### The bulk modulus of SrTe (rock salt) versus the share of Te replaced by Se, and where it meets the target

At what share of Te replaced by Se does SrTe (rock salt) get a bulk modulus of 37.2 GPa, within 0.5 GPa? Calculations with PBEsol in VASP 6.6.1 answer that. As for the grid, it covers 0, 25, 50, 75 and 100 % and nothing in between, since no other settings could be run.

The first run, at 75 %, gives 42.2 GPa. That is too high, and one run doesn't show which way to go, so the second run is at 50 %. It gives 39.6 GPa. From a linear estimate through the last two runs, the target should be near 27 %. The closest available setting, 25 %, gives 37.5 GPa. That matches 37.2 GPa within tolerance, so the search is done.